### A prescribed density for TaNbC2 (R-3m) and the biaxial strain in the (0001) plane required to reach it

It is asked at which biaxial strain in the (0001) plane the density of TaNbC2 (R-3m) reaches 10.849 g/cm³, within 0.040 g/cm³. The question is answered by calculations with PET-MAD-S 1.6 in UPET. The settings open to calculation are restricted to -3, -1.5, 0, +1.5 and +3 %.

A first calculation is made at -3 %, giving 11.386 g/cm³.

Because the current result is too high and stretching a crystal usually lowers its density, the search proceeds to -1.5 %. The value found there is 11.190 g/cm³.

A straight line through the last two runs reaches the target at about +1.1 %. The nearest available setting is +1.5 %, which gives 10.858 g/cm³.

With this result the target of 10.849 g/cm³ is reached within the tolerance, and the search is ended.